# Cu3SbS4 (I-42m): determination of the strain along [100] under uniaxial stress required for a specified volume per atom

The aim is to establish, by SevenNet-l3i5 calculations in SevenNet 0.13.0, the strain along [100] under uniaxial stress at which the volume per atom of Cu3SbS4 (I-42m) equals 19.847 Å³ to within 0.006 Å³. Calculations can only be run at the following settings: -2, -1, 0, +1 and +2 %.

We began at 0 %, which gives 19.823 Å³. Because stretching a crystal usually gives it more volume, a value that is too low points towards +1 %. That setting is run next and yields 19.850 Å³. The value falls within tolerance, which concludes the search after two runs. By interpolation between the runs, the value would be exactly 19.847 Å³ at roughly +0.89 %.